Search over share of S replaced by Se for TiSnS4 (single layer). Goal: formation energy -0.779 eV/atom ± 0.005 eV/atom. Each run uses PBE in GPAW 26.7.0. Runs are available only at 0, 25, 50, 75 and 100 %.

The search begins at 25 %, with a result of -0.757 eV/atom. This is above the target. To find which way to go, a second run follows at 0 %. It gives -0.779 eV/atom. The result lies within tolerance. Total: two runs.